Using r2SCAN in VASP, we look for the biaxial strain in the (001) plane that brings the phonon-limited hole mobility at 300 K normal to the strained plane of MgZnSe2 (P-4m2) to 55.1 cm²/(V s), within 1.0 cm²/(V s). For the mobility, the bands were fitted to HSE06 in VASP, and the electron–phonon couplings come from a GGA in Quantum ESPRESSO. The set of allowed settings is limited to 0, +0.75, +1.5 and +2.25 %.

We start at +1.5 %. This gives 44.1 cm²/(V s). This is too low, and a single run does not show which way to go. So a second run is made at +0.75 %. It gives 34.1 cm²/(V s). If we draw a straight line through the last two results, it meets the target at roughly +2.33 %. We use the closest setting, +2.25 %, and obtain 55.0 cm²/(V s). This is within the tolerance, so the search ends after three runs.